### Volume per atom of FePd3 (Cu3Au type) as a function of biaxial strain in the (001) plane

We look for the biaxial strain in the (001) plane that brings the volume per atom of FePd3 (Cu3Au type) to 14.68 Å³. A deviation of 0.02 Å³ is allowed. The method is PET-OMat-S, in UPET. Runs are possible only at -1.2, 0, +1.2 and +2.4 %.

We begin at -1.2 % and get 14.54 Å³.

At this point the value is too low. The next setting follows from a known fact: stretching a crystal usually gives it more volume. So we take +1.2 %. This gives 14.81 Å³.

A straight line through the last two runs reaches the target at about 0.0 %. The nearest available setting is 0 %. It gives 14.69 Å³.

This is within the tolerance of the target value. We stop here after three runs.

The runs are collected in the following table, in the order they were made.

| strain (%) | volume per atom (Å³) |
|---|---|
| -1.2 | 14.54 |
| 1.2 | 14.81 |
| 0 | 14.69 |